This entry records the search for the strain along [0001] under uniaxial stress at which the transverse strain of ZnO (wurtzite) reaches −0.70 %, within 0.07 %. Each run is a PET-OMAD-S calculation performed in UPET. Calculations are available only at the following settings: -2, -1, +1 and +2 %.

The search begins at +1 %, where the result is −0.33 %.

So far the result is too high. It is known that a crystal that is stretched in one direction usually shrinks across it. The search therefore moves to +2 %, which yields −0.67 %.

The deviation from the target is within the tolerance, and the search stops here.